Searching crystals of three elements for a wanted band gap

This entry follows a search through 16 crystals of three elements for a band gap of 2.496 eV, within 0.080 eV. Each candidate is calculated in turn with PBE, using GPAW. The crystal structures were relaxed with PBEsol before these calculations.

For each candidate, the mean atomic mass is already available:

| candidate | mean atomic mass (u) |
|---|---|
| Si3CO8 (Cmmm) | 18.69 |
| B2SbP (P-4m2) | 43.59 |
| MoTeO6 (P4/mmm) | 39.94 |
| Ga2AsP (C2/m) | 61.34 |
| GaIn2S3 (P-3m1) | 65.92 |
| BaRh2As2 (I4/mmm) | 98.60 |
| Mg3AsP (Pmm2) | 35.76 |
| Li2TiO3 (C2/c) | 18.29 |
| B4SbP3 (P-43m) | 32.24 |
| MnFePb4 (I422) | 156.60 |
| CrMoO6 (Amm2) | 30.49 |
| HgCdSe2 (P3m1) | 117.74 |
| Mn3Hg2O8 (C2/m) | 53.38 |
| Sn6SeS5 (P-3m1) | 79.29 |
| GaInS3 (C2/m) | 56.14 |
| InTlS2 (P6_3/mmc) | 95.83 |

The choice is guided by earlier results for crystals of three elements, where the band gap is mostly smaller when the mean atomic mass is higher.

The search begins with InTlS2, at 0.220 eV. Too low. We move to a lower mean atomic mass and try Li2TiO3 (18.29 u), which gives 2.541 eV. That fits, so the search stops with this crystal.